Among 15 crystals of two elements, the question is which has a linear thermal expansion coefficient at 300 K of 13.40 ×10⁻⁶/K, within 0.80 ×10⁻⁶/K. To answer it, candidates are calculated in turn with PET-OMAD-S in UPET. Previous calculations provide the shear modulus of each candidate. They are listed in the table below.

```
candidate,shear modulus (GPa)
MoP (Pnma),118
Al3Co (P4/mmm),40
Si7Ge (P-43m),49
CdCl2 (Pnnm),14
BaSr3 (Fm-3m),6
ReB2 (P6_3/mmc),255
GaPt (P2_13),54
HfS2 (P2_1/c),43
PdRu (P4/mmm),128
W2Mo (I4/mmm),112
ZrAl3 (Cu3Au type),58
LiPd (WC type),41
Nb2Mo (I4/mmm),54
RhBi (NiAs type),43
AlMo (Cmmm),79
```

To choose among the candidates, we use what earlier results for crystals of two elements show: a higher shear modulus mostly comes with a smaller linear thermal expansion coefficient at 300 K.

1. The search starts with Nb2Mo, which gives 6.17 ×10⁻⁶/K.
2. That is too low, so the next candidate has a lower shear modulus: BaSr3, with 6 GPa. It gives 27.74 ×10⁻⁶/K.
3. The last two points, on a straight line, reach the target at a shear modulus near 38 GPa. The nearest candidate still untried is Al3Co (40 GPa), which gives 16.98 ×10⁻⁶/K.
4. A linear estimate from the last two results places the target near a shear modulus of 51 GPa. The closest remaining candidate is Si7Ge, at 49 GPa. It gives 2.47 ×10⁻⁶/K.
5. Since the result lies below the target, we turn to a crystal with a lower shear modulus. This is LiPd, at 41 GPa, and it gives 13.62 ×10⁻⁶/K.

The search ends with this crystal, after five runs.